Which of 8 crystals that contain indium has a minimum direct gap of 0.21 eV, within 0.05 eV? Calculations with PBEsol in the unnamed plane-wave code, one candidate at a time, can find out. The table below lists the formation energy of each candidate, taken from earlier calculations.

```
candidate,formation energy (eV/atom)
AlGa2InAs4 (P3m1),-0.29
Sc2InBN4 (R-3m),-0.55
Al2GaInSbAs3 (P1),-0.26
AlInBAs3 (Imm2),0.01
Y2Al2InN5 (R3m),-1.03
Al2GaInP4 (R3m),-0.42
Sc2Al2Ga2InN7 (Imm2),-0.87
Al5In3As8 (Cm),-0.33
```

Guided by earlier results for crystals that contain indium, the search relies on the finding that those with a higher formation energy mostly show a smaller minimum direct gap.

Starting with Al2GaInP4, the calculation gives 1.28 eV. Above the target, then. Next in line is AlInBAs3, chosen for its higher formation energy of 0.01 eV/atom, and it gives 0.18 eV. This crystal fits, and the search ends here.